The question here is which of the 13 crystals that contain aluminium comes to a minimum direct gap of 3.258 eV, to within 0.100 eV. Calculations are done one candidate at a time, with MS2 in VASP. For each candidate, the volume per atom is already known from earlier calculations and is given here.

```json
[
  {"candidate": "AlIn7As8", "structure": "Pmm2", "volume per atom (Å³)": 27.5},
  {"candidate": "ScAlN2", "structure": "Pmmn", "volume per atom (Å³)": 9.9},
  {"candidate": "Al2O3", "structure": "R-3c", "volume per atom (Å³)": 8.5},
  {"candidate": "AlGaSbAs", "structure": "Pmm2", "volume per atom (Å³)": 25.8},
  {"candidate": "GaAlP2", "structure": "P-4m2", "volume per atom (Å³)": 20.3},
  {"candidate": "Al5AgSe8", "structure": "F-43m", "volume per atom (Å³)": 21.6},
  {"candidate": "TaAlSn2O6", "structure": "P4/mmm", "volume per atom (Å³)": 11.9},
  {"candidate": "NbAlPb2O6", "structure": "Pmm2", "volume per atom (Å³)": 12.3},
  {"candidate": "GaAl3N4", "structure": "P-43m", "volume per atom (Å³)": 10.6},
  {"candidate": "Al3Ga2Sb4As", "structure": "Imm2", "volume per atom (Å³)": 27.7},
  {"candidate": "GaAlP2", "structure": "R3m", "volume per atom (Å³)": 20.3},
  {"candidate": "Sc2AlN3", "structure": "Immm", "volume per atom (Å³)": 10.5},
  {"candidate": "ScAl2N3", "structure": "P3m1", "volume per atom (Å³)": 11.8}
]
```

For crystals that contain aluminium, earlier results link a larger volume per atom to a smaller minimum direct gap in most cases, so candidates were chosen with this in mind.

1. GaAlP2 (R3m) is calculated first and gives 2.401 eV.
2. Too low. Moving to a smaller volume per atom, the search takes NbAlPb2O6, at 12.3 Å³, which returns 1.834 eV.
3. Contrary to the rule of thumb, NbAlPb2O6 ended up further from the target. Evidently volume per atom is not all that counts. The search goes on. With the result too low, the next choice is Al2O3, which has a smaller volume per atom (8.5 Å³). The calculation gives 6.746 eV.
4. On a linear estimate the target corresponds to a volume per atom of about 11.2 Å³. Among those left, GaAl3N4 lies closest with 10.6 Å³. Its result is 3.733 eV.
5. As the result exceeds the target, the next candidate has a larger volume per atom. TaAlSn2O6 (11.9 Å³) yields 1.116 eV.
6. To bring the value up, a candidate with a smaller volume per atom is needed. ScAl2N3, whose volume per atom is 11.8 Å³, gives 3.193 eV.

As this is close enough to the target of 3.258 eV, no further crystals were examined.